Calculations with PBE+D3(BJ) in the unnamed code are used to determine the biaxial strain in the (0001) plane at which WMoS4 (P-3m1) reaches a minimum direct gap of 1.59 eV, allowing a deviation of 0.01 eV. Calculations are available only at -0.5, 0, +0.5 and +1 %, so the answer can be given only in terms of these settings.

The search begins at 0 %, where the calculation yields 1.53 eV. With the value too low and only one point available, it is unclear which way the setting should move, so a further run is made at +1 %, where the result is 1.41 eV. Drawing a straight line through the two most recent runs places the target at roughly -0.50 %, so the next run is made at the nearest available setting, -0.5 %, and gives 1.59 eV. No further calculation is required, as this result already lies within the tolerance.